# Worked example: searching films that contain oxygen for a target ionisation energy

We are looking for an ionisation energy of 7.0 eV, within 0.1 eV, among 9 films that contain oxygen. The ionisation energy is calculated for one crystal at a time, with HSE06 in the unnamed code. We start from the band gap of the candidates, which earlier calculations provide:

```
candidate,crystal structure,film,band gap (eV)
Ca2SnO4(100),Pbam,14.3 Å,3.1
TiO2(101),I4_1/amd,10.5 Å,4.2
NbBiO4(110),Cmc2_1,11.3 Å,3.9
Pb3O4(100),Pbam,6.8 Å,2.7
ScVO4(001),I4_1/a,13.2 Å,4.1
GaBiO3(001),Pcca,9.9 Å,2.9
Bi2SO2(100),Pnnm,7.6 Å,2.5
LaZnPO(100),P4/nmm,6.0 Å,1.3
ZnGeO3(10-11),R-3,8.2 Å,3.6
```

For films that contain oxygen, earlier results show the band gap and the ionisation energy mostly rising together, so a larger band gap suggests a higher ionisation energy. That guides our choice.

Our first calculation is for LaZnPO(100), and it gives an ionisation energy of 4.1 eV.

Being below the target, the result points to a larger band gap. For Ca2SnO4(100) (band gap 3.1 eV), the calculation gave 6.6 eV.

Using a linear estimate through the last two points, we aim for a band gap of about 3.4 eV. That leads us to ZnGeO3(10-11), with 3.6 eV, and the result is 8.2 eV.

At this point the exercise has a clear outcome. Following the rule, the wanted crystal should have a band gap from 3.1 eV to 3.6 eV, but no untried candidate lies in that interval. Of the crystals we did compute, Ca2SnO4(100) came nearest, with 6.6 eV. In all, the search took three runs.